## A search among crystals that contain barium for a prescribed band gap

Which of 9 crystals that contain barium has a band gap of 4.0 eV, within 0.1 eV? The candidates are calculated one by one with G0W0@PBE in ABINIT 10.8.3. The crystal structures used here had previously been relaxed with PBE.

The table below lists the candidates together with their mean atomic masses, which are already known.

```
candidate   structure  mean atomic mass (u)
BaC2           I4/mmm                 53.78
BaS2             C2/c                 67.15
BaF2         fluorite                 58.44
BaMg2Bi2        P-3m1                120.78
Ba2NF           P-3m1                 76.92
CsBa2AsCl2      P-6m2                 92.23
BaTiO3           Amm2                 46.64
BaO            P4/nmm                 76.66
CsBa2PCl2       P-6m2                 84.91
```

Among crystals that contain barium, a higher mean atomic mass has mostly gone with a smaller band gap in earlier results, and the search makes use of this.

The first candidate is BaC2, whose band gap comes out as 3.5 eV. As the value falls short of the target, the next candidate is chosen with a lower mean atomic mass. This is BaTiO3 (46.64 u), which yields 4.0 eV. The result matches the target of 4.0 eV, so this is the crystal that was looked for.